The question addressed was which of 14 crystals that contain silicon attains a minimum direct gap of 3.33 eV, within 0.20 eV. The minimum direct gap was calculated successively for single candidates, using PBE with FLEUR MaX-R8.1. All structures had been relaxed previously, using PBEsol.

The mean atomic mass was available for every candidate in advance and is tabulated below.

```
candidate,structure,mean atomic mass (u)
ZnSiO3,Pnma,28.3
HfSiO4,F-43m,45.1
SiGe2,C2/m,57.8
CdSiCS,P3m1,46.1
Zr3SiO8,R-3m,35.8
SiGeSn2O8,Pm,38.8
Si3PbC4,P3m1,42.4
MgSiN2,I-42d,20.1
Mg4TiSiO8,F-43m,21.5
MgSiO3,R32,20.1
SiGeSn2O8,P2/m,38.8
ZnSiN2,P3m1,30.4
Hf5SiN8,F-43m,73.8
TiNiSi,half-Heusler,44.9
```

In earlier results for crystals that contain silicon, candidates with a higher mean atomic mass mostly showed a smaller minimum direct gap. The search is directed accordingly. For Mg4TiSiO8, calculated first, the result was 4.69 eV. The value exceeds the target. Accordingly, Zr3SiO8, whose mean atomic mass is higher at 35.8 u, was calculated next and yielded 3.40 eV. This crystal is therefore the one that was sought, and the search is ended.